## Search among crystals with the cubic perovskite structure for a crystal with a set minimum direct gap

The question addressed is which of 12 crystals with the cubic perovskite structure has a minimum direct gap of 1.40 eV, within 0.20 eV. The minimum direct gap is calculated one candidate at a time with PBE in the unnamed code.

For all candidates, the mean atomic mass is known in advance. The values are given in the following table.

| candidate | mean atomic mass (u) |
|---|---|
| SrTiO3 | 36.7 |
| CaHfSe3 | 91.1 |
| KMgF3 | 24.1 |
| NaMgF3 | 20.9 |
| PbTiO3 | 60.6 |
| KSrCl3 | 46.6 |
| KTaO3 | 53.6 |
| KZnF3 | 32.3 |
| BaZrO3 | 55.3 |
| TlCdBr3 | 111.3 |
| CaTiO3 | 27.2 |
| KMnBr3 | 66.7 |

For crystals with the cubic perovskite structure, it is known from earlier results that a higher mean atomic mass mostly goes with a smaller minimum direct gap. Candidates are chosen with this in mind. A first calculation was made for KMgF3, giving 7.28 eV. Since the result was too high, TlCdBr3 was chosen next for its higher mean atomic mass of 111.3 u. A value of 1.38 eV was obtained. This is the crystal that was looked for, and no further candidates are examined. In total, two runs were required.